## Screening crystals that contain arsenic for a wanted estimated Vickers hardness

Out of 11 crystals that contain arsenic, which one has an estimated Vickers hardness of 5.47 GPa, to within 0.08 GPa? I calculated the candidates one by one with PET-OMAD-S in UPET. The table below lists the formation energy of each candidate, as known from earlier calculations.

| candidate | structure | formation energy (eV/atom) |
|---|---|---|
| In7BAs8 | Pmm2 | -0.07 |
| Al4SbAsP2 | I-42m | -0.39 |
| InBAs2 | R3m | 0.25 |
| InAs | Pa-3 | -0.11 |
| In6Sb2AsP3 | P3m1 | -0.12 |
| Ga2In3AsP4 | R3m | -0.23 |
| Al2InSbAs2 | P3m1 | -0.22 |
| GaIn3As2P2 | P-4m2 | -0.22 |
| Al7As5P2 | R3m | -0.46 |
| Al2AsP | Pmn2_1 | -0.50 |
| Al2GaAs2P | P3m1 | -0.43 |

To choose the next candidate, it helps that for crystals that contain arsenic a higher formation energy has mostly gone with a lower estimated Vickers hardness in earlier results. Starting with Al2InSbAs2, the calculated estimated Vickers hardness is 3.84 GPa. Since the result is too low, I moved to a crystal with a lower formation energy, namely Al2AsP (-0.50 eV/atom), which gives 5.86 GPa. From a straight line through the two most recent results, the target should sit at a formation energy of about -0.45 eV/atom. The best match left is Al7As5P2 at -0.46 eV/atom, giving 5.68 GPa. That is too high, so the next candidate should have a higher formation energy: Al4SbAsP2, with -0.39 eV/atom. It gives 5.48 GPa. So this is the one, and the search ends after four runs.